# Candidates for a given effective hole mass from crystals of four elements

Among 13 crystals of four elements, which one has an effective hole mass of 1.74 mₑ? The tolerance is 0.06 mₑ. Candidates are calculated one after another with r2SCAN in the unnamed code. The crystal structures were relaxed beforehand with PBEsol. The table below gives the band gap of each candidate, taken from earlier calculations.

| candidate | structure | band gap (eV) |
|---|---|---|
| ZrSi3Ge2N8 | Pm | 2.944 |
| Sr2MnGeO6 | P-3m1 | 2.430 |
| SrSc2ZrO6 | Pmc2_1 | 4.101 |
| Sc2Pb3O5F2 | I4/mmm | 2.817 |
| Mg3ZrHf2O9 | P4/mmm | 1.471 |
| Tl2Pb3O5F2 | I4/mmm | 0.581 |
| Ba2HfTiO6 | P4/mmm | 2.252 |
| Ge2SnTe2Se | P1 | 0.397 |
| Al4Ga4As5P3 | Pm | 1.485 |
| Ca4Zr3HfS12 | Pm | 0.800 |
| RbTlPb2I6 | P4/mmm | 1.689 |
| Ga3In2AsN4 | P1 | 0.603 |
| Al2In4As3P3 | Cm | 1.257 |

Within crystals of four elements, the band gaps and effective hole masses from earlier results mostly rise together. A larger band gap thus points to a larger effective hole mass. This guides which candidate is tried next. Candidate one is Al2In4As3P3. Its calculated effective hole mass is 0.19 mₑ. The value is below the target. The next candidate needs a larger band gap. ZrSi3Ge2N8 has 2.944 eV and gives 1.39 mₑ. This is too low. A crystal with a larger band gap is next: SrSc2ZrO6, with 4.101 eV. It gives 1.70 mₑ. This is the crystal that was looked for. No further candidates need to be checked.